Search over biaxial strain in the (001) plane for a target band gap of NaBr (rock salt)

Search over biaxial strain in the (001) plane for NaBr (rock salt). Target band gap: 3.91 eV within 0.01 eV. Each run is a PBEsol calculation in Quantum ESPRESSO. The choice is limited to 0, +1.5, +3 and +4.5 %. Runs at other settings are not possible.

Run 1, at 0 %: 4.05 eV. Run one was at an extreme setting. The value was above the target. Only one direction is left to search. +3 % was tried next. Result: 3.91 eV. This is close enough. The search is complete after two runs.